The aim here is to find the thickness of a film with (001) faces at which YN (rock salt) has a band gap of 0.245 eV, give or take 0.007 eV, using calculations with PBE in GPAW. The choice is limited, as the calculations can be carried out only at 7.4, 9.8, 12.3 and 14.7 Å.

A first calculation at 14.7 Å comes out at 0.220 eV. The search began at an extreme setting, and the result came out too low. That leaves settings on one side only. Trying 9.8 Å next gives 0.296 eV. Because the target falls between the results for 9.8 Å and 14.7 Å, the next setting is 12.3 Å, which lies between them. It gives 0.245 eV. That is within the tolerance, so the search stops here.